Finding the number of layers that gives MoTe2 (P6_3/mmc) a chosen band gap

For MoTe2 (P6_3/mmc), the question is at which number of layers the band gap reaches 1.13 eV, within 0.01 eV. Calculations with r2SCAN+rVV10 in the unnamed plane-wave code answer it one run at a time. Only the following settings can be computed: 1, 2, 3 and 4 layers.

Starting at 3 layers, the calculation returns 1.02 eV.

The value is below the target, but from one run we cannot yet tell which way the setting should change. A second run at 4 layers gives 0.97 eV.

Moving in that direction did not help, so we try 1 layer on the opposite side and obtain 1.17 eV.

The target lies between the results at 1 layer and 3 layers, so the next run is at 2 layers, between the two. It gives 1.13 eV.

With this, the target of 1.13 eV is met within the tolerance, and no further runs are needed.